Goal: find a crystal among 9 crystals of two elements with a maximum zone-centre phonon frequency without LO shift of 536 cm⁻¹ ± 20 cm⁻¹. Each candidate gets its own r2SCAN run in the unnamed plane-wave code. For each candidate, the volume per atom from earlier calculations is as follows.

```
candidate           volume per atom (Å³)
HgS (wurtzite)                      26.1
TiNb3 (P4/mmm)                      17.8
CaHg (CsCl type)                    26.5
ZrAs (P6_3/mmc)                     20.5
GdCd (CsCl type)                    26.6
Ti3Sn (Cu3Au type)                  17.9
NiN (zinc blende)                    9.8
Ga2Te5 (I4/m)                       32.8
SnO2 (Pbca)                         12.6
```

The choice leans on earlier results for crystals of two elements, where a larger volume per atom has mostly meant a lower maximum zone-centre phonon frequency without LO shift.

1. The first run is for TiNb3: 230 cm⁻¹.
2. The result is below the target, so the next candidate should have a smaller volume per atom. NiN has 9.8 Å³ and comes out at 548 cm⁻¹.

So this crystal is the one, and no further candidates need checking.